Among 10 crystals of three elements, one is sought whose minimum direct gap equals 2.47 eV to within 0.07 eV. Candidates are calculated in turn with PBE, using CP2K. All structures used here were first relaxed with PBEsol.

The following table gives the mean atomic mass of every candidate, which is available beforehand:

```
candidate  structure  mean atomic mass (u)
K4TeO5           P-1                 36.40
Al2GaN3         P3m1                 27.62
NaNbO3          P4mm                 32.78
AlGa4Sb5         R3m                 91.47
ZrSi3O8         Pmmm                 25.29
In2SnO5         Pnma                 53.54
Si2SnC3         P3m1                 35.15
Sc5In2N7        C2/m                 39.46
NaSi2N3       Cmc2_1                 20.20
ZrTiO4        P4/mmm                 33.85
```

The choice follows a trend seen in earlier results for crystals of three elements, in which a higher mean atomic mass mostly goes with a smaller minimum direct gap. The search begins with K4TeO5. Its minimum direct gap is calculated to be 1.92 eV. The value lies below the target. The search therefore turns to Al2GaN3, whose mean atomic mass of 27.62 u is lower, and obtains 2.93 eV. A straight line through the last two results places the target at a mean atomic mass of about 31.62 u. Of the remaining candidates, NaNbO3 comes nearest (32.78 u), and it gives 2.62 eV. The last two results, joined by a straight line, suggest a mean atomic mass of about 35.28 u. Among the candidates not yet calculated, Si2SnC3 (35.15 u) is closest. It gives 2.55 eV. The search is concluded with a negative result. According to the results so far and the rule applied, the mean atomic mass of the sought crystal ought to lie in the interval from 35.15 u to 36.40 u. Every untried candidate lies outside it. The closest value recorded is 2.55 eV, for Si2SnC3.